## Setting the lattice parameter c of AlGa3PN3 (Cm) through the choice of share of Ga replaced by Zn

Target: a lattice parameter c of 5.8472 Å for AlGa3PN3 (Cm), give or take 0.0040 Å. The setting to find is the share of Ga replaced by Zn. Calculations are done with PBEsol in the unnamed code. The available settings are 0, 5.56, 8.33 and 16.67 %. There are no runs at any other setting.

At 8.33 %, the result is 5.8162 Å. 0 % next, since the result is too low and a single run shows no direction. It gives 5.7610 Å. On a straight line through the last two results, the target sits at about 13.0 %. At 16.67 %, the nearest setting, we get 5.8471 Å. Inside the tolerance. The search finishes after three runs.